Using PBEsol in the unnamed plane-wave code, I searched for the biaxial strain in the (001) plane at which the density of YPtSb (half-Heusler) equals 9.897 g/cm³, within a tolerance of 0.020 g/cm³. The calculations can only be carried out at -2, -1, 0, +1 and +2 %, so the answer is limited to these settings.

A first run at −1 % gave a value of 9.790 g/cm³. With the result too low, I relied on the fact that stretching a crystal usually lowers its density. That points towards −2 %, which gave 9.900 g/cm³. With 9.900 g/cm³ at −2 %, the target of 9.897 g/cm³ is met, after two runs. Between the runs, exactly 9.897 g/cm³ would lie at about −1.97 %, by interpolation.